The search covers 14 crystals of space group Imm2 for a band gap of 2.166 eV, within 0.100 eV. Each candidate is run separately with HSEsol in VASP. The geometries used here were relaxed with PBE beforehand. Below, the mean atomic mass of each candidate, known in advance.

| candidate | mean atomic mass (u) |
|---|---|
| AlB2N3 | 15 |
| SrAl2SnO6 | 36 |
| ScAlGaN3 | 31 |
| YScInN3 | 48 |
| MgZn4Te4Se | 88 |
| Na2Bi2SO3 | 68 |
| MgCd4Te5 | 111 |
| ScAlInN3 | 38 |
| Al2InAs3 | 66 |
| Zn3Cd2TeSe4 | 86 |
| MnCd4Te5 | 114 |
| TiSi2SnO8 | 29 |
| NaLiSi2 | 22 |
| AlGa3InAs5 | 73 |

Earlier results for crystals of space group Imm2 show that a higher mean atomic mass mostly goes with a smaller band gap, which guides the choice.

1. Starting with AlB2N3, the calculated band gap is 4.262 eV.
2. The result is too high. Next comes Zn3Cd2TeSe4, whose mean atomic mass is higher (86 u). It gives 1.274 eV.
3. A straight line through the two latest results reaches the target at a mean atomic mass of about 65 u. Next is Al2InAs3, the closest left at 66 u, giving 1.601 eV.
4. From the last two results, a straight line points to a mean atomic mass near 31 u. ScAlGaN3 is nearest among those left, with 31 u, and gives 2.876 eV.
5. The linear estimate from the last two results is a mean atomic mass of about 50 u. The closest remaining candidate is YScInN3, at 48 u: 2.209 eV.

This crystal fits the target, so the search stops here.